Among 11 crystals that contain caesium, we look for a minimum direct gap of 2.661 eV within 0.200 eV, calculating one candidate after another with r2SCAN in VASP 6.6.1. Structures used here come from earlier relaxations with LDA.

For every candidate, the mean atomic mass is known beforehand and given below.

| candidate | mean atomic mass (u) |
|---|---|
| CsGaF4 (I-4m2) | 46 |
| Cs2YAsSe (P-6m2) | 102 |
| CsKO (half-Heusler) | 63 |
| Cs4WTeO6 (P3) | 78 |
| CsLuNiO3 (Imm2) | 69 |
| Cs4WSO6 (P3) | 70 |
| Cs4BrCl3 (Pmmm) | 90 |
| CsCd4As3 (P4/mmm) | 101 |
| Cs2Nb2I3Br3 (Amm2) | 107 |
| Cs4VGaP4 (I222) | 78 |
| Cs2CdSe2O6 (R-3m) | 57 |

Among crystals that contain caesium, a higher mean atomic mass has mostly gone with a smaller minimum direct gap in earlier results, and the search uses this as a guide. Starting with CsCd4As3, we obtain 0.622 eV. The result falls short of the target. We move to a lower mean atomic mass and take Cs4WTeO6 (78 u), which yields 2.714 eV. The result is close enough to 2.661 eV, and this crystal completes the search.